Selection from crystals of space group I-42m by electronic permittivity

Among 13 crystals of space group I-42m, the aim is an electronic permittivity of 6.404 (tolerance 0.100). Candidates are calculated one by one using PBEsol in the unnamed code.

Below, each candidate is given with its band gap from prior calculations.

```
candidate   band gap (eV)
Zn2AlCuS4            1.70
Mg2AlCuTe4           1.43
Mg2AlAgS4            2.33
KMg2InS4             2.29
MgCd3S4              1.55
Mg2AlAgSe4           1.73
Mg2ZnHgS4            1.69
K3NbO8               2.79
Zr3TiO8              3.43
HfZnGa2N4            2.17
Sc2CuAgS4            1.37
BaCaZr2O6            3.73
KHf2BiO6             2.38
```

The choice of the next candidate follows a trend seen in earlier results for crystals of space group I-42m: a larger band gap mostly accompanies a lower electronic permittivity. For Sc2CuAgS4, the first candidate, the electronic permittivity comes out as 7.817. The result exceeds the target. We turn to HfZnGa2N4, whose band gap is larger at 2.17 eV, and obtain 6.529. Drawing a straight line through the last two results suggests a band gap near 2.25 eV. The nearest remaining candidate is KMg2InS4 (2.29 eV), giving 4.670. Outcome of the search: no match. The guiding rule and the data so far call for a band gap between 2.17 eV and 2.29 eV. No untried candidate lies in this window. Across three runs, the closest value, 6.529, was obtained for HfZnGa2N4.